# Selecting a crystal by formation energy among crystals of space group C2

Among 13 crystals of space group C2, a crystal with a formation energy of -2.0954 eV/atom, within 0.0900 eV/atom, is sought. Each formation energy comes from a PBEsol calculation in GPAW 26.7.0, done one candidate after another. The table lists the mean atomic mass of each candidate, which is already known.

\begin{tabular}{lr}
\hline
candidate & mean atomic mass (u) \\
\hline
Fe5Ni3 & 56.9 \\
Ge3SnF8 & 40.7 \\
Mg2ZnCdW4O16 & 50.7 \\
W2Mo4Si3 & 92.9 \\
Si3SeO8 & 24.3 \\
Si3TeO8 & 28.3 \\
SiCO4 & 17.3 \\
HfSnSe2S2 & 86.5 \\
Si2SnCO8 & 26.2 \\
Te8Se & 122.2 \\
In4NiAuSn4 & 119.0 \\
LiAgP2S6 & 36.9 \\
Al2GaIn4As7 & 79.1 \\
\hline
\end{tabular}

The choice is guided by earlier results for crystals of space group C2: those with a higher mean atomic mass mostly have a higher formation energy.

The search begins with W2Mo4Si3, which gives 0.3694 eV/atom. Since the result is too high, Si3SeO8 is chosen for its lower mean atomic mass (24.3 u). It gives -2.1558 eV/atom. With the target of -2.0954 eV/atom met within the tolerance, this crystal is the one that was looked for.